Identifying single layers with a target ionisation energy

This study searches 12 single layers for an ionisation energy of 6.288 eV within 0.040 eV. Each candidate is evaluated in turn with PBE as implemented in VASP. Prior to these calculations, all structures were relaxed using PBEsol.

The candidates are listed below together with their band gap, as obtained in earlier calculations.

```
candidate  band gap (eV)
AlClO                6.0
PtSnSeS3             1.0
W3Se2S4              1.9
ZrHfSe3S             0.4
GaSe                 2.1
TiSeS                0.5
SbBrO                1.7
Zr4TeSeS6            0.3
GaS                  2.6
SbP                  0.3
GaInS2               2.1
CdSnSb2S6            0.8
```

Earlier results for single layers indicate that those with a larger band gap mostly also have a higher ionisation energy, and this trend guides the choice of candidates. The search starts with Zr4TeSeS6, yielding 5.474 eV. Since the result lies below the target, the next candidate should have a larger band gap. The choice is W3Se2S4 (1.9 eV), giving 5.423 eV. Contrary to expectation, W3Se2S4 takes the result further from the target. The band gap is thus not all that matters, and the search proceeds. Since the result lies below the target, the next candidate should have a larger band gap. The choice is GaS (2.6 eV), giving 6.287 eV. The result agrees with 6.288 eV within the tolerance, so this crystal is the one sought.